Finding the right pressure for the lattice parameter a of TaSi (P6_3/mmc)

The lattice parameter a of TaSi (P6_3/mmc) should come to 4.40 Å, within 0.01 Å. The question is which pressure achieves this, and PBE calculations in Quantum ESPRESSO settle it. The calculations could be run only at 0, 1.5, 3 and 4.5 GPa.

The search begins at 3 GPa, which gives 4.36 Å. So far the value is too low. Physics tells us that pressure usually shortens the lattice parameters. That points the search toward 0 GPa. The run there gives 4.40 Å. This meets the target closely enough, and the search ends.